The question is which biaxial strain in the (001) plane brings the density of TiN (rock salt) to 5.92 g/cm³, within 0.02 g/cm³. Calculations with LDA in VASP answer it. Runs are available only at -4.5, -3, -1.5 and 0 %.

Starting at 0 %, the calculation gives 5.64 g/cm³. Current result: too low. Because stretching a crystal usually lowers its density, the search moves to -3 %. Result: 5.92 g/cm³. The target was 5.92 g/cm³. This result is within tolerance, and the search stops here.